Finding a crystal with a given minimum direct gap among crystals of three elements

Among 8 crystals of three elements, one with a minimum direct gap of 2.67 eV, within 0.09 eV, was to be found. Candidates were calculated one at a time with vdW-DF2 in SIESTA 5.4.2. The crystal structures had been relaxed with r2SCAN+rVV10 before these calculations were made.

The mean atomic mass is already known for every candidate and is listed below:

| candidate | structure | mean atomic mass (u) |
|---|---|---|
| SiPS3 | Pc | 31.0 |
| InBN2 | Pmm2 | 38.4 |
| ScBN2 | Pmm2 | 20.9 |
| AlBN2 | Pmm2 | 16.5 |
| SnPS3 | Pc | 49.2 |
| AlGeTe3 | P-31m | 96.5 |
| ZnPbSe2 | P-6m2 | 107.6 |
| GaBN2 | Pmm2 | 27.1 |

The candidates were chosen with the help of earlier results for crystals of three elements, in which a higher mean atomic mass mostly goes together with a smaller minimum direct gap.

First, AlGeTe3 was calculated, with a result of 1.15 eV.

To bring the result up, SnPS3 was taken next, as its mean atomic mass of 49.2 u is lower. It gave 2.19 eV.

A straight line through the last two results puts the target at a mean atomic mass of about 27.4 u. Of the candidates left, GaBN2 comes nearest (27.1 u), and it gave 2.66 eV.

This crystal is therefore the one that was looked for, and the search was ended there.